# Tuning the mean nearest-neighbour distance of Hf3GeO8 (Cmmm) through the pressure

The question was which pressure brings the mean nearest-neighbour distance of Hf3GeO8 (Cmmm) to 2.105 Å, give or take 0.002 Å. I answered it with PBEsol runs in VASP. Keep in mind that the settings are limited to 0, 3, 6, 9 and 12 GPa.

The starting point was 0 GPa, which gave 2.124 Å. The value so far is too high. We know that pressure usually brings the atoms closer together. So I tried 6 GPa next. It gives 2.105 Å. This lies within the tolerance of the target. The search took two runs.